The task in this entry is to find the strain along [001] under uniaxial stress at which the Fermi velocity of HfMoP2 (Imm2) comes to 3.082 ×10⁵ m/s, with a tolerance of 0.010 ×10⁵ m/s. I use PBEsol in GPAW. Before these calculations I relaxed the crystal structures with a different method, PBE. The available settings are limited to -2.4, -1.6, -0.8 and 0 %. No other settings can be run.

At -1.6 % the result is 3.050 ×10⁵ m/s. The value is below the target. A single run does not tell me the direction, so I try 0 % next and get 2.999 ×10⁵ m/s. On a straight line through the last two runs the target lies at about -2.60 %, so I go to -2.4 %, the nearest setting on offer. It gives 3.118 ×10⁵ m/s. No available setting meets the target. The neighbouring settings -2.4 % and -1.6 % give results on either side of 3.082 ×10⁵ m/s, and neither is close enough. I report -1.6 % as the closest, with 3.050 ×10⁵ m/s, and estimate by linear interpolation that the target would be reached at about -1.98 %.